Search for the biaxial strain in the (0001) plane that gives AlGaO3 (R3c) a target in-plane stress

At which biaxial strain in the (0001) plane does AlGaO3 (R3c) have an in-plane stress of -8.50 GPa? A deviation of up to 0.80 GPa is accepted. The search uses PBEsol calculations run in VASP. Only the settings -1.5, -0.75, +0.75 and +1.5 % are available for runs.

Run 1: -0.75 %. Result: -3.98 GPa. The current value is too high. It is known that more stretching needs more tensile stress. The next setting is chosen on that basis. The run uses -1.5 %. It gives -8.15 GPa. The condition is fulfilled. No further runs are needed.